The task is to find the thickness of a film with (11-20) faces at which AlCu (WC type) has a mean nearest-neighbour distance of 2.468 Å, to within 0.002 Å. The mean nearest-neighbour distance is calculated with PBEsol in the unnamed code. Runs are possible at 5.5, 8.3, 11 and 13.8 Å and at no other setting.

At 11 Å, the first calculation gives 2.484 Å.

This is too high, and a single run does not show which way to go, so a second run is made at 5.5 Å. It gives 2.457 Å.

The results at 5.5 Å and 11 Å enclose the target. A run at 8.3 Å, in between, gives 2.469 Å.

The search is therefore complete after three runs, with the result within the tolerance.